**Which of the crystals of space group F-43m has the wanted band gap?**

In this exercise we search among 15 crystals of space group F-43m for one whose band gap is 3.298 eV within 0.300 eV. Each candidate is calculated in turn with r2SCAN in VASP. The calculations were done on structures relaxed beforehand with a separate method, PBE.

The table below gives the mean atomic mass of each candidate, which is known in advance.

| candidate | mean atomic mass (u) |
|---|---|
| CuAgPdSn | 99 |
| CsRbZrCl6 | 58 |
| AlAgRhRu | 85 |
| BaSrFeBiSe6 | 96 |
| MgCu4Sn | 66 |
| SnSiO4 | 35 |
| MgSc4ZnN4F4 | 29 |
| BaCaZrTiO6 | 41 |
| RbBH4 | 17 |
| CuAgAuSn | 122 |
| LiTi4TlO8 | 38 |
| AlMo4Se8 | 80 |
| ZnIn4CdO8 | 55 |
| Mg4SiSnO8 | 27 |
| KBH4 | 9 |

Earlier results for crystals of space group F-43m show that mean atomic mass and band gap mostly move in opposite directions, so that a higher mean atomic mass tends to go with a smaller value of band gap. We use this to guide the choice among the candidates.

The search opens with CuAgAuSn, whose band gap is 0.000 eV. We are below the target and therefore move to a lower mean atomic mass. For AlMo4Se8, at 80 u, we find 0.000 eV. That falls short, so we pick a candidate with a lower mean atomic mass, namely SnSiO4 (35 u), which yields 3.482 eV. We have therefore found the crystal we were looking for, after three runs in total.